## Search over biaxial strain in the (111) plane for a specified density of Sr7CaTi8O24 (Pm-3m)

Target for this series: a density of 4.800 g/cm³ for Sr7CaTi8O24 (Pm-3m), within 0.007 g/cm³, by adjusting the biaxial strain in the (111) plane. Calculations are done with PET-OMat-S in UPET. Calculations could be carried out only at the following settings: -1, -0.5, 0, +0.5 and +1 %.

A first calculation was made at 0 %. It gave 4.835 g/cm³.

Given that stretching a crystal usually lowers its density, a value that is too high indicates on which side the next setting should lie. Accordingly, +0.5 % was chosen and gave 4.800 g/cm³. The target is thus met within the tolerance, and the search concludes.